The aim is to find the biaxial strain in the (001) plane at which LiGeBO4 (I-4) has a volume per atom of 9.746 Å³, within 0.020 Å³. The runs use r2SCAN+D3(BJ) in the unnamed plane-wave code. The possible settings are -2.4, -1.2, 0, +1.2 and +2.4 %. Values between them were not calculated.

The first run is made at 0 %. The result is 9.852 Å³. The last result was too high. In general, stretching a crystal usually gives it more volume. This led to -2.4 % as the next setting, with a result of 9.622 Å³. The last two runs define a straight line. It meets the target at about -1.1 %. The next run is at -1.2 %, the nearest setting. The result is 9.737 Å³. This is within the tolerance, and the search ended.